Which of 10 crystals that contain selenium has a band gap of 3.5 eV, within 0.1 eV? The search answers this by calculating one candidate at a time with DD-RSH-CAM in VASP. The structures used here come from an earlier relaxation with HSE06+D3.

The candidates and their known mean atomic mass are listed below.

| candidate | structure | mean atomic mass (u) |
|---|---|---|
| GaSe | P6_3/mmc | 74 |
| InSe | R3m | 97 |
| MgAsSe3 | R-3 | 67 |
| Sb2Se3 | Pnma | 96 |
| Se2C | rutile | 57 |
| Mg2AsPSe6 | R3 | 63 |
| MoSe2 | R3m | 85 |
| SbAs3Se6 | Pmc2_1 | 82 |
| MgPSe3 | R-3 | 58 |
| Sb5As3Se12 | Pm | 89 |

For crystals that contain selenium, earlier results link mean atomic mass and band gap. A higher value of one mostly comes with a lower value of the other. The choice of candidates follows this.

MoSe2 is calculated first. It gives 1.5 eV. This is below the target. The next crystal is Mg2AsPSe6, whose mean atomic mass of 63 u is lower. It gives 3.0 eV. Too low a value calls for a lower mean atomic mass. The next candidate is Se2C, at 57 u. The result is 4.7 eV. A straight line through the last two results puts the target at a mean atomic mass of about 61 u. Among the remaining candidates, MgPSe3 comes nearest, at 58 u. It gives 3.5 eV. This value is close enough to the target. No further crystal is checked.